Searching crystals that contain iodine for a target density

Which of these 16 crystals that contain iodine has a density of 6.94 g/cm³, within 0.10 g/cm³? I calculate the density one candidate at a time, with PBEsol in VASP 6.6.1. Each candidate with its known mean atomic mass:

| candidate | structure | mean atomic mass (u) |
|---|---|---|
| Cs4ICl3 | Im-3m | 96 |
| SrCdI2F2 | R-3m | 82 |
| CuAgI2 | R-3m | 106 |
| K2CoI4 | P2_1/m | 92 |
| Ba2C2S2IN2Cl | Pm | 55 |
| LiI | NiAs type | 67 |
| Cs2AgBiI6 | P4/mmm | 134 |
| CsGeI2Br | Cm | 108 |
| Cs2PdI6 | I4/mmm | 126 |
| Ba2IBrF2 | P4mm | 87 |
| La5Sn3I | P6_3/mcm | 131 |
| KLi3I4 | Pm-3m | 71 |
| CsSnI2Br | P4/mmm | 117 |
| BaNa4S2I2 | P4/mmm | 61 |
| Rb2WI3Cl3 | R3m | 94 |
| RbK3I4 | Pm-3m | 89 |

I rely on a trend seen in earlier results for crystals that contain iodine: a higher mean atomic mass usually means a higher density.

I start with Rb2WI3Cl3. Its density comes out at 4.56 g/cm³. Too low a result was obtained, and the next candidate, La5Sn3I, was picked for its higher mean atomic mass of 131 u. Its result is 6.96 g/cm³. This is the crystal I was looking for.